Finding the pressure that gives ReMoSe2S2 (P3m1) a chosen lattice parameter a

The pressure is varied until the lattice parameter a of ReMoSe2S2 (P3m1), calculated with PBE+D3(BJ) in GPAW 26.7.0, lies within 0.0020 Å of 3.1481 Å. The choice is limited to 0, 1.5, 3 and 4.5 GPa, since runs are possible only there.

Starting at 0 GPa, the value is 3.1803 Å. The value so far is too high. Since pressure usually shortens the lattice parameters, the next setting is 1.5 GPa, which gives 3.1641 Å. The last two runs, joined by a straight line, point to about 3.0 GPa. At 3 GPa, the nearest available setting, the value is 3.1492 Å. This meets the target of 3.1481 Å within the tolerance after three runs.